# Tuning the strain normal to the plane of ScInS2 (P6_3/mmc) by biaxial strain in the (10-10) plane

At which biaxial strain in the (10-10) plane does ScInS2 (P6_3/mmc) have a strain normal to the plane of −0.31 %, within 0.06 %? We answer this question with r2SCAN+rVV10+SOC calculations in the unnamed code. We can only run the calculations at -1, -0.5, +0.5 and +1 %.

We begin with a run at −0.5 %, which gives 0.30 %.

The current value is too high, and a crystal that is stretched in a plane usually gets thinner across it. The next setting is therefore +1 %. It returns −0.59 %.

From a linear estimate based on the last two runs, we expect the target near +0.53 %. We run at +0.5 %, the closest available setting, and obtain −0.30 %.

This meets the target of −0.31 % within the tolerance, and the search finishes after three runs.